# Selecting a crystal from crystals of three elements by its minimum direct gap

Among 8 crystals of three elements, the workflow searches for one with a minimum direct gap of 0.5 eV within 0.1 eV. The minimum direct gap is obtained from PBEsol+D3(BJ) calculations in GPAW, one candidate at a time. Before these calculations, the structures had been relaxed with a different method, LDA. The mean atomic mass of each candidate is already known and is listed below.

```json
[
  {"candidate": "GaIn2P3", "structure": "P3m1", "mean atomic mass (u)": 65.38},
  {"candidate": "K2ICl", "structure": "R-3m", "mean atomic mass (u)": 60.14},
  {"candidate": "GaInO3", "structure": "R-3", "mean atomic mass (u)": 46.51},
  {"candidate": "Ga5As4P", "structure": "I-4", "mean atomic mass (u)": 67.93},
  {"candidate": "AlGa2Sb3", "structure": "P3m1", "mean atomic mass (u)": 88.62},
  {"candidate": "KLaO2", "structure": "R-3m", "mean atomic mass (u)": 52.50},
  {"candidate": "MgZnO2", "structure": "R-3m", "mean atomic mass (u)": 30.42},
  {"candidate": "Mg2ZnO3", "structure": "P2_1/m", "mean atomic mass (u)": 27.00}
]
```

Previous results for crystals of three elements point to a common trend, in which candidates with a higher mean atomic mass mostly have a smaller minimum direct gap. This trend is used to pick the next candidate. For the first candidate, K2ICl, the calculation gives 3.9 eV. The result is above the target. The search therefore moves to a crystal with a higher mean atomic mass, AlGa2Sb3 (88.62 u), which gives 0.5 eV. This crystal is the one that was looked for, so the search ends here.